Among 10 crystals of four elements, we want one whose minimum direct gap comes to 1.95 eV, within 0.20 eV. The calculations use TASK in GPAW, one candidate at a time. Before these calculations, the crystal structures had been relaxed with a different method, LDA.

We already have the mean atomic mass for all candidates, as listed here:

| candidate | structure | mean atomic mass (u) |
|---|---|---|
| ZrHf2TiO8 | P-42m | 52.0 |
| ZrHf2TiS8 | P-42m | 62.7 |
| Sc2GeTe3Se | Imm2 | 89.2 |
| AlGa2InAs4 | Cm | 72.6 |
| ZrHf2Ge3O9 | P4/mmm | 54.0 |
| TiSnPb2O6 | P4mm | 67.7 |
| Ba2TiSnO6 | P4mm | 53.7 |
| Ca2TaAlO6 | I4/m | 38.4 |
| Cd6Te3SeS2 | Cm | 100.0 |
| Sr2HfSnO6 | I4/m | 56.8 |

We can use a trend seen in earlier results for crystals of four elements. Those with a higher mean atomic mass mostly have a smaller minimum direct gap, which tells us where to look.

We start with Ba2TiSnO6. Its minimum direct gap comes out as 4.06 eV. Too high. So we look for a higher mean atomic mass and choose AlGa2InAs4, at 72.6 u. Its result is 1.84 eV. That is the crystal we wanted. The search ends here.